### Tuning the minimum direct gap of AlGaIn4P6 (Cm) by strain along [100] under uniaxial stress

The aim is to find the strain along [100] under uniaxial stress at which the minimum direct gap of AlGaIn4P6 (Cm) reaches 0.782 eV, within 0.009 eV. This is determined from PBE calculations in CP2K. No runs can be made at settings other than -1.5, 0, +1.5 and +3 %.

Starting at +1.5 %, the result is 0.718 eV.

This is below the target, and one run does not show which direction raises it, so a second run is made at 0 %. It gives 0.781 eV.

This meets the target within the tolerance. The search ends after two runs.